Sr2MgB2O6 (C2/m): tuning the density through the biaxial strain in the (010) plane

We seek the biaxial strain in the (010) plane at which Sr2MgB2O6 (C2/m) has a density of 4.15 g/cm³. A deviation of 0.01 g/cm³ is accepted. The density is calculated with PBE, using VASP. Only the settings -1.5, -0.75, 0, +0.75 and +1.5 % can be computed. Values between them are not available.

The first run, at +1.5 %, gives 4.00 g/cm³. So far the result is too low. It is known that stretching a crystal usually lowers its density. The search therefore moves to 0 %. The value there is 4.09 g/cm³.

Drawing a straight line through the last two points, we expect the target near -1.00 %. The run at -0.75 %, the nearest setting, gives 4.14 g/cm³. The result is close enough to 4.15 g/cm³. The search is complete after three runs.